Which of 12 sheets that contain tin has a minimum direct gap of 0.98 eV, within 0.10 eV? The minimum direct gap is calculated with r2SCAN in VASP, one candidate at a time.

The table gives the mean nearest-neighbour distance of the candidates, known from earlier calculations.

<table>
<tr><th>candidate</th><th>mean nearest-neighbour distance (Å)</th></tr>
<tr><td>Hf2GeSnO6</td><td>2.0428</td></tr>
<tr><td>HfSnS4</td><td>2.5470</td></tr>
<tr><td>PtSnSe3S</td><td>2.5040</td></tr>
<tr><td>GeSnBi4Se8</td><td>2.8256</td></tr>
<tr><td>GeSnSe3S</td><td>2.5463</td></tr>
<tr><td>ZrSn2S6</td><td>2.5721</td></tr>
<tr><td>ScSnSbSe4</td><td>2.8015</td></tr>
<tr><td>PtSnSe4</td><td>2.5539</td></tr>
<tr><td>GeSnO4</td><td>1.9549</td></tr>
<tr><td>GeSnSe4</td><td>2.6030</td></tr>
<tr><td>SnBiSbSe4</td><td>2.8895</td></tr>
<tr><td>GeSnS4</td><td>2.4526</td></tr>
</table>

The search is guided by a trend seen in earlier results for sheets that contain tin: where the mean nearest-neighbour distance is larger, the minimum direct gap is mostly smaller. For the first candidate, Hf2GeSnO6, the minimum direct gap comes out as 3.90 eV. Too high, so the search moves to a larger mean nearest-neighbour distance. The choice is ScSnSbSe4, with 2.8015 Å, which gives 0.96 eV. The result lies within the tolerance, so this crystal is the one sought. The search took two runs.